Finding the biaxial strain in its plane that gives Sn2SeS3 (single layer) the wanted mean nearest-neighbour distance

Using PET-OMat-S in UPET 0.3.1, we look for the biaxial strain in its plane at which the mean nearest-neighbour distance of Sn2SeS3 (single layer) equals 2.6308 Å to within 0.0020 Å. Keep in mind that calculations are available only at 0, +0.75, +1.5 and +3 %, so the answer has to be one of these settings.

Starting at +1.5 %, we find 2.6387 Å. So far the result is too high. Recall that stretching a crystal usually moves its atoms apart. Following that, we try 0 % next and obtain 2.6230 Å. The linear estimate through the last two runs is about +0.75 %. At +0.75 %, the nearest setting available, the result is 2.6307 Å. At +0.75 % we obtain 2.6307 Å, which is close enough to 2.6308 Å. The search took three runs.